Here's the question. We have 15 crystals that contain cadmium. Which one has a shear modulus of 51.10 GPa, within 0.60 GPa? We calculate the shear modulus with PET-MAD-S 1.6+D3(BJ) in UPET 0.3.1, one candidate at a time.

Earlier calculations gave the mean nearest-neighbour distance for every candidate. The table lists them.

| candidate | structure | mean nearest-neighbour distance (Å) |
|---|---|---|
| Mg3Cd3TeS5 | P31m | 2.503 |
| CaCdI4 | P2/m | 3.032 |
| Mg3CdSe2S2 | Pm | 2.490 |
| Cd3HgSe2S2 | Pmm2 | 2.570 |
| Mg2Cd2SeS3 | Pmm2 | 2.492 |
| TaVCdO6 | P-1 | 1.830 |
| Mg7CdTe2Se2S4 | Pm | 2.505 |
| Cd10TeSe8S | C222 | 2.623 |
| Cd3HgSeS3 | Pm | 2.547 |
| CdCu2SiSe4 | I-42m | 2.365 |
| ZnCd4Te4Se | I-4m2 | 2.719 |
| CdHgCl4 | C2/m | 2.651 |
| CdHgI4 | P-4m2 | 2.814 |
| Zn3CdBr2Cl6 | P3m1 | 2.534 |
| ZnCd2Te3 | Cmc2_1 | 2.693 |

Earlier results on crystals that contain cadmium tell us something. Mean nearest-neighbour distances and shear moduli mostly move in opposite directions there. A larger mean nearest-neighbour distance points to a lower shear modulus. That guides the search.

For CdCu2SiSe4, the shear modulus is 23.54 GPa. That's our starting point.

Below target. Next is TaVCdO6, whose mean nearest-neighbour distance is smaller, at 1.830 Å. We get 51.04 GPa.

That matches 51.10 GPa. This is the one. It took two runs.